Volume per atom of K2Te (antifluorite) as a function of strain along [001] under uniaxial stress

The question addressed here is at which strain along [001] under uniaxial stress the volume per atom of K2Te (antifluorite) comes to 45.51 Å³, allowing a deviation of 0.03 Å³. Calculations with r2SCAN, run in GPAW, are used to answer it. The settings available for runs are -1, 0, +1 and +2 %, and each run uses exactly one of them.

The initial run is made at 0 % and gives 45.13 Å³.

The value so far was too low, and since stretching a crystal usually gives it more volume, the search moved to +1 %, which gave 45.32 Å³.

A straight line through the last two runs reaches the target at about +2.0 %. The nearest available setting is +2 %, and the run there gives 45.51 Å³.

This is within the tolerance of the target, so the search ended here after three runs.